### Screening crystals of space group Fm-3m that contain oxygen for a target minimum direct gap

Among 10 crystals of space group Fm-3m that contain oxygen, we look for one whose minimum direct gap is 3.29 eV, give or take 0.10 eV, using r2SCAN in VASP to calculate one candidate after another. The table shows the formation energy for every candidate, taken from earlier calculations.

```
candidate  formation energy (eV/atom)
Sr2AlBiO6                     −2.5091
Ba2ScNbO6                     −3.4732
ScTaPb2O6                     −2.6093
Sr2SnPbO6                     −2.1549
Sr2HfTiO6                     −3.6050
Sr6GeO8                       −2.7636
NaHf2BiO6                     −2.7795
NaLaSn2O6                     −2.2892
Ca6GeO8                       −2.9848
Sr2ZrGeO6                     −3.1007
```

Earlier results for crystals of space group Fm-3m that contain oxygen show that those with a higher formation energy mostly have a smaller minimum direct gap. This guides the choice of the next candidate. The first candidate is Sr2SnPbO6, with a minimum direct gap of 0.46 eV. The result is too low. Aiming higher, we pick a candidate with a lower formation energy, namely Sr2ZrGeO6 with −3.1007 eV/atom, and obtain 4.81 eV. A straight-line estimate from the last two runs calls for a formation energy of around −2.7702 eV/atom. Next comes Sr6GeO8, the nearest remaining candidate at −2.7636 eV/atom, which gives 2.25 eV. A straight line through the last two results puts the target at a formation energy of about −2.9005 eV/atom. Of the crystals left, Ca6GeO8 comes nearest, at −2.9848 eV/atom, and gives 3.24 eV. The value lies within the tolerance, which makes this crystal the answer to the search.